# Finding a target minimum direct gap among crystals of space group Cm

I am searching 14 crystals of space group Cm for a minimum direct gap of 0.304 eV, within 0.060 eV, calculating one candidate at a time with LDA in SIESTA.

From earlier calculations I already have the volume per atom of each candidate:

```json
[
  {"candidate": "ZnCd3S4", "volume per atom (Å³)": 22.703},
  {"candidate": "Al2In4Sb3P3", "volume per atom (Å³)": 27.464},
  {"candidate": "ZnCd3Se4", "volume per atom (Å³)": 26.063},
  {"candidate": "Zn2CdHg3Te6", "volume per atom (Å³)": 31.607},
  {"candidate": "AlGaS3", "volume per atom (Å³)": 18.486},
  {"candidate": "Si3Sn2", "volume per atom (Å³)": 25.061},
  {"candidate": "Mg2Zn5CdO8", "volume per atom (Å³)": 11.932},
  {"candidate": "MgZn3O4", "volume per atom (Å³)": 11.439},
  {"candidate": "Ge4SnTe4Se", "volume per atom (Å³)": 26.117},
  {"candidate": "GaInN2", "volume per atom (Å³)": 13.168},
  {"candidate": "Al2Ga2InP5", "volume per atom (Å³)": 21.006},
  {"candidate": "ZnCd3Te4", "volume per atom (Å³)": 32.069},
  {"candidate": "Na2MgSnSe3S", "volume per atom (Å³)": 27.884},
  {"candidate": "Al3GaB2N6", "volume per atom (Å³)": 10.853}
]
```

Earlier results for crystals of space group Cm show that those with a larger volume per atom mostly have a smaller minimum direct gap. I use this to choose the next candidate.

For MgZn3O4, the first candidate, the result is 1.546 eV. To bring the value down I chose Al2In4Sb3P3, whose volume per atom of 27.464 Å³ is larger. Its result is 0.204 eV. Linear estimate: volume per atom about 26.270 Å³. Nearest remaining: Ge4SnTe4Se, 26.117 Å³. Result: 0.341 eV. This is within tolerance, so the search ends here after three runs.